Search for the biaxial strain in the (001) plane that gives SnS (Pnma) a target minimum optical phonon frequency

At which biaxial strain in the (001) plane does SnS (Pnma) have a minimum optical phonon frequency of 34.8 cm⁻¹? A deviation of up to 0.5 cm⁻¹ is accepted. The search uses r2SCAN calculations run in the unnamed code. Runs are possible only at the following settings: -3, -1.5, 0, +1.5 and +3 %.

The first setting is +3 %. It yields 33.2 cm⁻¹.

Step one took the extreme setting. The value came out too low. This leaves settings on a single side. +1.5 % is chosen next. The result is 35.8 cm⁻¹. The settings +1.5 % and +3 % are neighbours in the range. The target of 34.8 cm⁻¹ lies between their results. Neither result is within the tolerance. The closer one is +1.5 %, with 35.8 cm⁻¹. A straight line between the two results reaches the target at about +2.1 %.